This workflow searches for the pressure that brings the mean nearest-neighbour distance of SrTi2GeO6 (P4/mmm) to 2.0703 Å (tolerance 0.0010 Å). Each run is a PBEsol calculation in Quantum ESPRESSO. Calculations can be carried out only at 0, 2, 4 and 6 GPa, so any answer is restricted to these settings.

A first calculation at 0 GPa returns 2.0837 Å. Because pressure usually brings the atoms closer together and the current value is too high, the workflow selects 2 GPa as the next setting. It returns 2.0768 Å.

A linear estimate from the last two results puts the target at roughly 3.9 GPa, so the next run is at 4 GPa. It gives 2.0702 Å. This meets the target of 2.0703 Å within the tolerance, which concludes the search.